Here is our question. At which share of Bi replaced by Sb does the mean nearest-neighbour distance of Bi4PClO4 (C2/m) reach 2.312 Å, within 0.005 Å? We answer it with MACE-MPA-0 calculations in MACE 0.3.16. Only the following settings can be chosen for a run: 0, 25, 50, 75 and 100 %.

First we try 100 %. We obtain 2.271 Å.

A result that is too low at the outermost setting leaves only one direction open. The subsequent run therefore used 75 %, for which the value was 2.289 Å.

From the last two runs, a linear estimate gives about 43 %. The nearest available setting is 50 %. It yields 2.297 Å.

A linear estimate from the last two runs points to about 3 %. We cannot use that exact value. The closest setting is 0 %, and it gives 2.397 Å.

The results at 0 % and 50 % bracket the target. We choose 25 %, a setting between the two. The result is 2.324 Å.

The search ends without a match. The target is 2.312 Å. It lies between the results for 25 % and 50 %, which are neighbouring settings. Neither result is within the tolerance. 25 % comes closest, with 2.324 Å. By linear interpolation, the target would be reached at about 36 %.

For reference, the following table collects all the runs in the order we made them.

| share replaced (%) | mean nearest-neighbour distance (Å) |
|---|---|
| 100 | 2.271 |
| 75 | 2.289 |
| 50 | 2.297 |
| 0 | 2.397 |
| 25 | 2.324 |